This section searches for the pressure at which W4SeS7 (P3m1) has a volume per atom of 17.17 Å³, within 0.03 Å³. The runs use SevenNet-0+D3(BJ) in SevenNet. At present, the runs are limited to 0, 0.5, 1 and 2 GPa.

First, at 0 GPa: 17.71 Å³. It is known that pressure lowers the volume per atom. With the current value too high, the next setting is 0.5 GPa, and it gives 17.54 Å³. A straight line through the last two runs reaches the target at about 1.59 GPa. The nearest available setting is 2 GPa, which gives 17.15 Å³. With the target of 17.17 Å³ met within the tolerance, the search ends.

All runs from the description above are collected here in the order of execution.

```
pressure (GPa)  volume per atom (Å³)
0                              17.71
0.5                            17.54
2                              17.15
```